We look among 11 point defects in crystals that contain oxygen for one with a substitution energy of 2.42 eV, within 0.20 eV. The substitution energy is calculated for one candidate at a time, with PBE in GPAW 26.7.0. Earlier calculations provide the following values of change in volume per atom.

| candidate | crystal structure | defect | change in volume (%) |
|---|---|---|---|
| CdSO4 | Pmn2_1 | Sb-doped, cell of 24 atoms | 6.0 |
| Zr3HfO8 | Amm2 | Nb-doped, cell of 24 atoms | -0.7 |
| Ta2O5 | Cmmm | Nb-doped, cell of 28 atoms | -0.2 |
| In2Ge2O7 | Fd-3m | Pb-doped, cell of 44 atoms | 1.4 |
| ZrSO | P4/nmm | Se-doped, cell of 24 atoms | 1.2 |
| Rb2PbO3 | Cmc2_1 | Sn-doped, cell of 36 atoms | -1.0 |
| W3MoO12 | Amm2 | F-doped, cell of 32 atoms | -1.0 |
| HfSnO4 | Cmmm | Bi-doped, +1.6% biaxial strain in the (100) plane, cell of 24 atoms | 1.6 |
| WTeO6 | R-3 | Nb-doped, +1% biaxial strain in the (0001) plane, cell of 32 atoms | 1.0 |
| SiGeO4 | P-42_1m | Al-doped, cell of 24 atoms | 1.9 |
| Ni2SiO4 | spinel | Al-doped, cell of 28 atoms | -0.4 |

Earlier results for point defects in crystals that contain oxygen show that a larger change in volume per atom mostly goes with a higher substitution energy. This guides the choice.

1. For Sn-doped Rb2PbO3, the first candidate, the substitution energy is -2.16 eV.
2. Since the value is too low, we try Al-doped SiGeO4. Its change in volume per atom of 1.9 % is larger. The result is 0.65 eV.
3. Since this is too low, a crystal with a larger change in volume per atom is taken next: Sb-doped CdSO4, with a change in volume per atom of 6.0 %, which gives 2.59 eV.

This is the crystal sought. In total, three runs were made.